The aim is to find the pressure at which AlGaO3 (Cm) has a band gap of 3.29 eV, within 0.04 eV. The runs were made with PBE in VASP 6.6.1. The choice is limited to 0, 5, 10 and 20 GPa, since these are the only settings at which runs can be made.

The search starts at 0 GPa, with a result of 2.92 eV.

The first run used a setting at one end of the available range, and its result was too low. Only settings on one side of it remain, so the next run uses 10 GPa, which gives 3.32 eV.

The target, 3.29 eV, is reached within the tolerance, so the search ends.